Selecting a crystal with a target bulk modulus from crystals of space group C2/m

Calculations with PET-OMAD-S in UPET 0.3.1 are used to search 10 crystals of space group C2/m for one whose bulk modulus comes to 169.71 GPa, allowing a deviation of 9.00 GPa, with one candidate calculated at a time.

For each of the candidates, the formation energy is known from previous calculations, as summarised in the table that follows.

| candidate | formation energy (eV/atom) |
|---|---|
| TaV4 | 0.042 |
| HfTaC2 | -0.900 |
| Mg3SbAs | -0.478 |
| TiAl6Mo | -0.352 |
| ZrPtSn2S8 | -0.672 |
| Zr2Nb4C3 | -0.573 |
| Hf3CN2 | -1.695 |
| Sc3BiN4 | -1.303 |
| Ta5NbC6 | -0.682 |
| Sn4TeSe2S | -0.395 |

For crystals of space group C2/m, earlier results indicate that a higher formation energy mostly comes with a lower bulk modulus. This relation is used to direct the search. The search opens with ZrPtSn2S8, for which the bulk modulus comes to 37.81 GPa. The result is too low, so a candidate with a lower formation energy is needed, and Sc3BiN4, at -1.303 eV/atom, gives 169.06 GPa. With this result, the crystal in question is identified as the one that was sought, after two runs in total.